Problem: 11 films with (001) faces that contain oxygen are candidates for an electron affinity of 3.1 eV, within 0.1 eV. We calculate them one by one with PBE in SIESTA. Structures: relaxed with PBEsol before the calculations reported here.

Below, band gap for each candidate, taken from earlier calculations.

| candidate | crystal structure | film | band gap (eV) |
|---|---|---|---|
| NaVO3(001) | C2/c | 5.5 Å | 3.260 |
| HfTiO4(001) | P2_1 | 15.2 Å | 2.741 |
| TiO2(001) | I4_1/amd | 12.0 Å | 1.385 |
| ScTaO4(001) | C2/m | 13.0 Å | 3.489 |
| KClO4(001) | Pnma | 10.9 Å | 5.781 |
| YNbO4(001) | P2/c | 13.1 Å | 3.309 |
| Al2O3(001) | C2/m | 5.5 Å | 3.112 |
| MgTa2O6(001) | P4_2/mnm | 4.6 Å | 1.597 |
| TaNO(001) | C2/m | 12.8 Å | 1.646 |
| AlHO2(001) | Pa-3 | 7.1 Å | 4.133 |
| Zn3W3Se4O8(001) | – | 7 Å, Se at the surface | 0.322 |

Earlier results for films with (001) faces that contain oxygen show band gap and electron affinity mostly moving in opposite directions: a larger band gap, a smaller electron affinity. The next candidate is chosen accordingly.

The first candidate is YNbO4(001), with an electron affinity of 3.6 eV. This is too high, so a crystal with a larger band gap comes next: AlHO2(001), with a band gap of 4.133 eV. It gives 2.8 eV. A straight line through the last two results puts the target at a band gap of about 3.824 eV. Of the crystals left, ScTaO4(001) comes nearest (3.489 eV), and it gives 3.1 eV. The search ends here: this crystal is the one sought, after three runs.